## Al8GaInAs10 (Cm): adjusting biaxial strain in the (100) plane to reach a wanted density

The question is at which biaxial strain in the (100) plane the density of Al8GaInAs10 (Cm) reaches 3.85 g/cm³, to within 0.01 g/cm³. We answer it by calculation with PBE in VASP. We should keep in mind that runs can only be made at the following settings: -2, -1, 0, +1 and +2 %.

The first run, at -1 %, gives 4.01 g/cm³. The value so far is too high. Since stretching a crystal usually lowers its density, the next setting should lie on the side this indicates, and so we take 0 %, which gives 3.96 g/cm³.

A straight line through the last two runs reaches the target at about +2.2 %. The nearest available setting is +2 %, and it gives 3.85 g/cm³. That lies within the tolerance of the target, so the search ends here.